Which of 11 crystals that contain niobium has a formation energy of −0.4314 eV/atom, within 0.0500 eV/atom? The formation energy is calculated with PBE+D3(BJ) in VASP, one candidate at a time. Values of the volume per atom for all candidates, known from earlier calculations, are given here.

```
candidate            volume per atom (Å³)
Nb2Se3S (P-3m1)                    20.561
TaNb3TeS7 (Cm)                     19.675
NaLiNbS2 (P3m1)                    18.530
Nb2TeSeS2 (R3m)                    20.615
NbPI (P3m1)                        21.848
ScNbPS2 (R3m)                      18.577
Nb2PbSb2O9 (I4/mmm)                13.121
Nb4Se3S5 (P3m1)                    19.631
NbVMo2S8 (P-6m2)                   17.408
NbPCl (P3m1)                       18.783
LiNbSb2O6 (P4mm)                   14.422
```

Within crystals that contain niobium, the formation energy has mostly been higher where the volume per atom is larger, according to earlier results. This rule, limited to crystals that contain niobium, steers the choice of candidates.

The first calculation, for NaLiNbS2, gives a formation energy of −0.9738 eV/atom. That is too low, so the next candidate has a larger volume per atom: NbPI, with 21.848 Å³. It gives −0.3701 eV/atom. A linear estimate from the last two results places the target near a volume per atom of 21.511 Å³. The closest remaining candidate is Nb2TeSeS2, at 20.615 Å³. It gives −0.9011 eV/atom. After three runs, the search ends without a match. The results so far and the rule that guided the search place the wanted crystal at a volume per atom between 20.615 Å³ and 21.848 Å³, yet none of the untried candidates falls in that range. The closest result was that of NbPI, at −0.3701 eV/atom.